## Exercise: choosing from crystals of three elements by Young's modulus

The exercise asked which of 8 crystals of three elements had a Young's modulus of 117.7 GPa, within 7.0 GPa. The Young's modulus was calculated with SevenNet-0 in SevenNet 0.13.0, one candidate at a time.

Before the search, we gathered the volume per atom of each candidate from earlier calculations:

```json
[
  {"candidate": "Al5Co2Ru3 (P2/m)", "volume per atom (Å³)": 12.925},
  {"candidate": "VMo7N8 (P3m1)", "volume per atom (Å³)": 10.108},
  {"candidate": "Ta3NbAl12 (Im-3m)", "volume per atom (Å³)": 15.996},
  {"candidate": "Zr2GeO6 (P-3m1)", "volume per atom (Å³)": 10.754},
  {"candidate": "Pd3GePb2 (R-3m)", "volume per atom (Å³)": 19.692},
  {"candidate": "ZrW3C2 (P6_3/mmc)", "volume per atom (Å³)": 13.934},
  {"candidate": "CuAg11Sn4 (Pm)", "volume per atom (Å³)": 19.108},
  {"candidate": "Ti2CO6 (C222)", "volume per atom (Å³)": 15.416}
]
```

Earlier data on crystals of three elements showed a larger volume per atom mostly paired with a lower Young's modulus. The next candidate was chosen with this in mind.

The first candidate was VMo7N8, whose Young's modulus came out as 343.4 GPa.

The last value exceeded the target, so Ta3NbAl12, with its larger volume per atom of 15.996 Å³, was calculated next, giving 49.2 GPa.

From the last two results, a linear estimate gave a volume per atom of about 14.625 Å³. Of those not yet calculated, ZrW3C2 was nearest at 13.934 Å³. It gave 118.7 GPa.

With the value inside the tolerance around the target of 117.7 GPa, this crystal was the answer, found after three runs.